**Search over uniaxial strain along z for a target volume per atom of KTaO3 (cubic perovskite)**

For KTaO3 (cubic perovskite), I searched for the uniaxial strain along z that brings the volume per atom to 12.58 Å³ ± 0.02 Å³. All runs used PBEsol in the unnamed plane-wave code. I can only run calculations at the following settings: -3, -2.4, -0.6 and 0 %.

At 0 %, the first result was 12.66 Å³. At this point the result is too high. I know that stretching a crystal usually gives it more volume, so the next setting to try is −2.4 %. It gave 12.36 Å³.

A straight line through the last two runs reaches the target at about −0.64 %. The nearest available setting is −0.6 %, which gave 12.58 Å³. With 12.58 Å³ at −0.6 %, the target of 12.58 Å³ is met after three runs.